Finding the biaxial strain in the (001) plane that sets the volume per atom of SnPbO3 (I4/m)

For SnPbO3 (I4/m), the biaxial strain in the (001) plane is adjusted until the volume per atom comes to 16.585 Å³, within 0.030 Å³. The volume per atom is calculated with PBEsol in VASP 6.6.1. Runs are available only at -3, -2, -1 and 0 %.

At 0 %, the first run gives 17.015 Å³. The last result was too high. The next setting was chosen on the side indicated by a known effect. That effect is that stretching a crystal usually gives it more volume. With −2 %, the value is 16.570 Å³. This value lies close enough to the target of 16.585 Å³. The search is complete. The runs, interpolated, reach exactly 16.585 Å³ at about −1.93 %.